On the pressure needed for a given change in volume per atom in TiReSe4 (P-6m2)

To find the pressure that brings the change in volume per atom of TiReSe4 (P-6m2) to −2.03 % within 0.10 %, runs with PBE+D3(BJ) in GPAW are made at several settings. Runs could be performed at 0.5, 1, 1.5 and 2 GPa and at no other settings.

At 0.5 GPa, the first run yields −1.01 %. With the first run placed at the extreme end of the range and its result too high, the search could only move in one direction. 1.5 GPa was therefore tried next, giving −2.86 %. By a linear estimate from the last two runs, the target lies at about 1.05 GPa. At 1 GPa, the nearest setting available, the value is −1.97 %. The result falls within the tolerance, which concluded the search.

The runs described above are collected in the table below, in the order in which they were carried out.

```
pressure (GPa)	change in volume (%)
0.5	-1.01
1.5	-2.86
1	-1.97
```